## Search over biaxial strain in the (001) plane for a given in-plane stress of Ti5TlS8 (C2/m)

At which biaxial strain in the (001) plane does the in-plane stress of Ti5TlS8 (C2/m) come to 2.3 GPa, within 0.3 GPa? Calculations with r2SCAN in VASP 6.6.1 are used to answer this. Only the following settings can be computed: -2.4, -1.2, +1.2 and +2.4 %.

Starting at +1.2 %, the result is 1.2 GPa.

The value so far is too low. Since more stretching needs more tensile stress, the next setting is +2.4 %, which gives 2.3 GPa. This run is within the tolerance. No further settings are tried.